### Matching a wanted density among crystals of two elements

Using PET-OMAD-S in UPET, we calculate the density of 10 crystals of two elements one by one until one reaches 10.76 g/cm³ within 0.40 g/cm³. Each candidate's mean atomic mass is known beforehand:

```
candidate,structure,mean atomic mass (u)
HgPd,P4/mmm,153.50
Li3Hg,Fm-3m,55.35
Y5Sb3,P6_3/mcm,101.23
TiW,Cmmm,115.85
V2O5,C2/m,25.98
SrHf5,P2/m,163.34
Cu2Sb,P4/nmm,82.95
Nb2Mo,Fmmm,93.92
ZrS,WC type,61.64
Al6As,R-3m,33.83
```

The choice is guided by earlier results for crystals of two elements: there, a higher mean atomic mass mostly means a higher density.

1. We start with Y5Sb3. Its density comes out as 6.33 g/cm³.
2. This is too low, so next is a crystal with a higher mean atomic mass: HgPd, with 153.50 u. It gives 15.07 g/cm³.
3. Linear estimate from the last two results: mean atomic mass about 127.72 u. Nearest remaining: TiW, with 115.85 u, giving 12.32 g/cm³.

With all three runs done, the search has not reached its target of 10.76 g/cm³. The mean atomic mass sought should fall between 101.23 u and 115.85 u, as the results and the search rule indicate, but the untried candidates all lie outside that range. The closest value, 12.32 g/cm³, belongs to TiW.